Which strain along [100] under uniaxial stress gives V5SiB2 (I4/mcm) a mean nearest-neighbour distance of 2.1689 Å, within 0.0030 Å, is determined here by calculations with r2SCAN in VASP. Runs could be performed at -1.2, 0, +1.2 and +2.4 % and at no other settings.

To begin with, a run at 0 % gives 2.1772 Å. Here the value was too high, and stretching a crystal usually moves its atoms apart. The next setting chosen on that basis was −1.2 %, giving 2.1643 Å. The search therefore ends without a match. Its closest result is 2.1643 Å, obtained with −1.2 %. The target of 2.1689 Å lies between the results for −1.2 % and 0 %, and a straight line through them would reach it at roughly −0.8 %.